The aim is to find, among 12 films that contain silicon, a crystal whose ionisation energy is 7.353 eV to within 0.100 eV. The ionisation energy was computed with optB86b-vdW in VASP, one candidate at a time. All structures were taken from an earlier relaxation with PBE. The table below gives the band gap for each candidate, as obtained in earlier calculations.

| candidate | crystal structure | film | band gap (eV) |
|---|---|---|---|
| SiGe2Sn(11-20) | R3m | 8.4 Å, H-capped | 0.906 |
| Si4H(111) | – | 13 Å, H-capped, H at the surface | 1.024 |
| ZnSiAsP(11-20) | – | 8 Å, As at the surface | 0.151 |
| Si4F(111) | – | 13 Å, H-capped, F at the surface | 0.867 |
| Si2GeC(11-20) | P3m1 | 3.5 Å | 0.149 |
| SiO2(100) | P4_12_12 | 10.2 Å | 2.136 |
| Si4Br(111) | – | 13 Å, H-capped, Br at the surface | 0.850 |
| SiGeSn2(110) | Imm2 | 12.4 Å, H-capped | 0.551 |
| TiSiO4(010) | Pmn2_1 | 9.0 Å | 2.836 |
| Si4Cl(111) | – | 13 Å, H-capped, Cl at the surface | 0.898 |
| Si2Ge(001) | C2/m | 10.1 Å, H-capped | 1.268 |
| SiGe3(11-20) | P3m1 | 12.0 Å, H-capped | 0.845 |

For films that contain silicon, earlier results indicate that the ionisation energy is mostly higher where the band gap is larger. The choice of candidates follows this trend.

1. We started with Si4Br(111), which gives 5.495 eV.
2. Since the result is too low, we moved to a larger band gap and calculated SiO2(100) (2.136 eV), obtaining 7.319 eV.

That matches the target of 7.353 eV, so this is the crystal sought, found after two runs.